Aim: a crystal among 11 crystals of two elements with a minimum direct gap of 1.300 eV, within 0.200 eV. Method: r2SCAN in VASP 6.6.1, one candidate at a time. For the structures, I used those obtained earlier by relaxation with PBEsol.

I use the known mean atomic mass of each candidate, given in this table:

```
candidate  structure  mean atomic mass (u)
Ta2S5           Pmmn                  74.6
HfS2          rutile                  80.9
Si5Ge           P3m1                  35.5
Si3N4          I-43d                  20.0
SiGe3          P-6m2                  61.5
SnS             Cmcm                  75.4
MnSe       NiAs type                  67.0
SiTe2          I-42d                  94.4
ZrSe2       P4_2/nmc                  83.1
Si3C5          P-43m                  18.0
SiO2           I-42d                  20.0
```

For crystals of two elements, earlier results show the mean atomic mass and the minimum direct gap mostly moving in opposite directions: a higher mean atomic mass, a smaller minimum direct gap. I choose the candidates with this in mind.

Run 1: SnS, with a minimum direct gap of 1.038 eV.

The last value is too low. I continue with Ta2S5, whose mean atomic mass of 74.6 u is lower, and get 1.370 eV.

This is the crystal sought. The search is complete.